This entry determines, by RPBE calculations in GPAW 26.7.0, the thickness of a film with (10-10) faces at which InAs (wurtzite) attains a band gap of 0.770 eV within 0.050 eV. Before these calculations I relaxed the crystal structures with a different method, PBEsol. The available settings are limited to 3.7, 7.4, 11.2 and 14.9 Å. No other settings can be run.

I start at 7.4 Å and obtain 1.000 eV. That is too high, and one run does not show which way to go, so I make a second run at 11.2 Å. It gives 0.758 eV. The result falls inside the tolerance, and I stop the search at this point.